**Matching a required volume per atom within crystals that contain zinc**

The search covers 11 crystals that contain zinc. Volume per atom is calculated successively with LDA in VASP until a value within 0.600 Å³ of 24.465 Å³ is found.

The candidates and their known mean atomic mass:

| candidate | structure | mean atomic mass (u) |
|---|---|---|
| LiZn | Fd-3m | 36.2 |
| Zn2Hg2Te2SeS | Pmm2 | 112.3 |
| Mg3ZnS4 | P4/mmm | 33.3 |
| EuZnSiSe4 | Ama2 | 80.2 |
| Hf4ZnPt | C2/m | 162.4 |
| ZnPt | P4/mmm | 130.2 |
| ZnS | P6_3mc | 48.7 |
| Mn6ZnAuN2 | P4/mmm | 62.0 |
| Zn4SeO7 | F-43m | 37.7 |
| HgZnTe2 | R3m | 130.3 |
| ZnPbS2 | R3m | 84.2 |

In earlier results for crystals that contain zinc, mean atomic mass and volume per atom mostly rise together: a higher mean atomic mass means a larger volume per atom. This informs which candidate is tried. EuZnSiSe4 is calculated first. Result: 23.590 Å³. Since the value is below the target, Zn2Hg2Te2SeS is chosen for its higher mean atomic mass (112.3 u). Result: 26.531 Å³. A straight line through the last two results puts the target at a mean atomic mass of about 89.8 u. Of the candidates left, ZnPbS2 comes nearest, at 84.2 u, and it gives 24.700 Å³. The crystal sought has been found, after three runs.